## The density of HfZnO3 (R3c) as a function of biaxial strain in the (11-20) plane

Calculations with SevenNet-l3i5 in SevenNet are used to answer one question: at which biaxial strain in the (11-20) plane does HfZnO3 (R3c) reach a density of 7.940 g/cm³, within 0.020 g/cm³? Not every setting can be computed. The runs are limited to -2, -1, 0, +1 and +2 %.

At 0 %, the starting point, the value comes out as 8.155 g/cm³.

Here the result is too high. Since stretching a crystal usually lowers its density, we can tell where to look rather than guess. The next run uses +2 %, and it yields 7.940 g/cm³. This is within the tolerance of the target, so the search ends after two runs.